# The elastic constant C12 of crystals of space group P-3m1 that contain antimony and a search for a set value

There are 10 crystals of space group P-3m1 that contain antimony to choose from. We want one with an elastic constant C12 of 28.5 GPa, give or take 1.0 GPa. We calculate one candidate at a time with PET-OMat-S in UPET 0.3.1.

Below is the volume per atom of each candidate. These numbers are from earlier calculations.

| candidate | volume per atom (Å³) |
|---|---|
| AuSn2Sb | 27.602 |
| BaSrIn4Sb4 | 36.041 |
| FeHgSb2 | 22.252 |
| LuMn2Sb2 | 23.874 |
| BaCd2Sb2 | 33.661 |
| Mg3Sb2 | 26.546 |
| Bi2SbS3 | 24.678 |
| CrFeSb2 | 18.843 |
| Bi2SbTe3 | 31.975 |
| CaMg2Sb2 | 28.883 |

For crystals of space group P-3m1 that contain antimony, earlier results show that the volume per atom and the elastic constant C12 mostly move in opposite ways. So a larger volume per atom points to a lower elastic constant C12. I chose candidates with this in mind. Our first candidate is Mg3Sb2, with a calculated elastic constant C12 of 38.2 GPa. This is too high. So we pick a crystal with a larger volume per atom: CaMg2Sb2, with 28.883 Å³. It gives 29.0 GPa. The value is close enough to 28.5 GPa. This crystal is the answer.